We look for a crystal with a formation energy of -1.2925 eV/atom, give or take 0.0500 eV/atom, among 9 crystals that contain niobium. Each candidate is calculated in turn with PET-MAD-S 1.6 in UPET 0.3.1.

Below are the candidates together with their known mean atomic mass.

| candidate | structure | mean atomic mass (u) |
|---|---|---|
| Nb2Mo | P-3m1 | 93.9 |
| HfNb4N5 | Immm | 62.0 |
| NbMo3N4 | P2/m | 54.6 |
| Ta2NbAl12W | Pmmm | 60.2 |
| Nb7W | I4/mmm | 104.3 |
| Hf3Nb5C2N6 | Amm2 | 69.3 |
| NbW2Si6 | C222 | 69.9 |
| ZrNb3N4 | I4/mmm | 53.2 |
| HfNbGe4 | F222 | 93.7 |

To choose among the candidates, we relied on a trend seen in earlier results for crystals that contain niobium: a higher mean atomic mass mostly comes with a higher formation energy.

The search begins with Nb2Mo. Its formation energy is -0.0404 eV/atom.

The result is above the target. We therefore pick NbMo3N4, whose mean atomic mass is lower at 54.6 u, and obtain -0.6864 eV/atom.

Too high, so we move to a lower mean atomic mass. The candidate ZrNb3N4 has 53.2 u and gives -1.3211 eV/atom.

This is within the tolerance of the target value, so this crystal is the one we wanted and no further candidates need to be checked.